The elastic constant C11 of crystals of space group P4/nmm that contain tellurium: locating a target value

Which of the 9 crystals of space group P4/nmm that contain tellurium has an elastic constant C11 of 50.07 GPa? A result within 3.00 GPa is accepted, and the elastic constant C11 is obtained for each candidate separately from PET-OMAD-S calculations in UPET 0.3.1.

The mean nearest-neighbour distance of each candidate is known from earlier calculations and is listed in the table below.

```
candidate  mean nearest-neighbour distance (Å)
KLiTe                                    3.056
SrAgTeF                                  2.685
NaLiTe                                   2.900
BaAgTeF                                  2.756
CsLiTe                                   3.154
HfGeTe                                   2.829
NaAgTe                                   2.981
CaAgTeF                                  2.627
KNaTe                                    3.243
```

For crystals of space group P4/nmm that contain tellurium, earlier results indicate that the elastic constant C11 is mostly lower where the mean nearest-neighbour distance is larger. This trend is used in choosing the next candidate.

The first candidate chosen is CsLiTe. Its elastic constant C11 is calculated as 32.07 GPa. The value lies below the target. A candidate with a smaller mean nearest-neighbour distance is therefore needed, and KLiTe, with 3.056 Å, is calculated, giving 38.80 GPa. The linear estimate from the last two results is a mean nearest-neighbour distance of about 2.892 Å. Since NaLiTe, at 2.900 Å, is the closest candidate remaining, it is calculated next, giving 48.36 GPa. Since the target of 50.07 GPa is met within the tolerance, this crystal is taken as the answer.